This memo describes a search for the biaxial strain in the (0001) plane at which B2PN (R3m) has a maximum zone-centre phonon frequency without LO shift of 1016.96 cm⁻¹, within 0.50 cm⁻¹. Each run is a calculation with LDA in Quantum ESPRESSO. Runs are possible at -2.4, -1.6, -0.8 and 0 % and at no other setting.

The first run, at -1.6 %, gives 1011.44 cm⁻¹. Since the result is too low and the direction is not known from a single run, we try -0.8 %. This gives 1007.90 cm⁻¹.

A straight line through the last two runs reaches the target at about -2.85 %. The nearest available setting is -2.4 %, which gives 1016.69 cm⁻¹. This is within the tolerance, so the search ends here after three runs.

The following table gives each run in turn, in the same order as the calculations were done.

| strain (%) | max. phonon at Γ, no LO shift (cm⁻¹) |
|---|---|
| -1.6 | 1011.44 |
| -0.8 | 1007.90 |
| -2.4 | 1016.69 |